We have 12 crystals that contain vanadium, and we want to find one with a longitudinal speed of sound of 5.58 km/s, within 0.10 km/s. The longitudinal speed of sound is calculated with PBEsol in VASP, one candidate at a time. Here are the candidates together with their volumes per atom, taken from earlier calculations.

```
candidate     structure  volume per atom (Å³)
VPd3         Cu3Au type                  14.1
HfTi2VN4           Pmm2                   9.6
VCu3SeS3            R3m                  19.3
VMoSi4             C2/m                  12.9
VPd2               Immm                  13.8
VCoSn      half-Heusler                  15.7
TaV3              Fm-3m                  14.2
Li2NbVO6            R-3                   9.8
TaVC               P3m1                  12.2
TaV2N3              R32                   9.2
NbVBi2O8          I-4m2                  14.9
V2Al             I4/mmm                  13.8
```

When we choose among the candidates, a pattern from earlier results helps. In crystals that contain vanadium, those with a larger volume per atom mostly have a lower longitudinal speed of sound. Our first choice is TaVC, and the calculation gives 6.14 km/s. The result is above the target. Moving to a larger volume per atom leads to VPd2, whose volume per atom is 13.8 Å³. The calculation gives 5.72 km/s. From a straight line through the two most recent results, we aim for a volume per atom of about 14.3 Å³. The nearest candidate left is TaV3, at 14.2 Å³, and the calculation gives 5.05 km/s. Too low, so next comes VPd3 with a smaller volume per atom of 14.1 Å³, giving 5.61 km/s. That is within the tolerance, which means we have found the crystal we wanted.